### Selecting among crystals that contain silicon by formation energy

We search 10 crystals that contain silicon for a formation energy of -0.59 eV/atom, allowing 0.03 eV/atom. One candidate at a time is calculated with PBEsol in the unnamed code.

From earlier calculations, the candidates have the following volumes per atom:

| candidate | structure | volume per atom (Å³) |
|---|---|---|
| Si5Sn2C5 | Cm | 18.08 |
| SiGeO4 | C2/m | 9.56 |
| PtIr7SiGe7 | Cm | 15.30 |
| CrSi2 | P6_422 | 11.59 |
| PdPt3Si4 | P-1 | 14.80 |
| HfTiSi4N8 | Pm | 11.81 |
| ThCu2Si2 | I4/mmm | 16.16 |
| ZrTi2NbSi8 | Amm2 | 14.68 |
| Co3NiSi4 | R3 | 10.66 |
| W2MoSi6 | Fmmm | 13.33 |

For crystals that contain silicon, earlier results link volume per atom and formation energy: where the volume per atom is larger, the formation energy is mostly higher. This trend guides the choice.

1. The calculation for HfTiSi4N8, the first candidate, gives -1.18 eV/atom.
2. Below the target: the next choice is PdPt3Si4, with a larger volume per atom of 14.80 Å³, giving -0.72 eV/atom.
3. A straight line through the last two results puts the target at a volume per atom of about 15.65 Å³. Of the remaining candidates, PtIr7SiGe7 comes nearest, at 15.30 Å³, and gives -0.41 eV/atom.

Outcome of the search: no crystal found. The guiding rule, applied to the data collected, narrows the volume per atom of the wanted crystal to the range from 14.80 Å³ to 15.30 Å³. No candidate left untried has a volume per atom inside it. Closest so far: PdPt3Si4, at -0.72 eV/atom.